## Using biaxial strain in the (001) plane to adjust the volume per atom of Ba2ZnS3 (Pnma)

Calculations with PET-OMat-S in UPET are used to answer one question: at which biaxial strain in the (001) plane does Ba2ZnS3 (Pnma) reach a volume per atom of 27.18 Å³, within 0.03 Å³? The available settings are limited to -1.5, -1, -0.5 and 0 %. Other settings cannot be computed.

The search begins at 0 %, and this run gives 27.53 Å³.
Here the result is too high. Since stretching a crystal usually gives it more volume, we can tell where to look rather than guess. The next run uses −1 %, and it yields 27.18 Å³.
At −1 % we obtain 27.18 Å³, and the target is met. In total the search took two runs.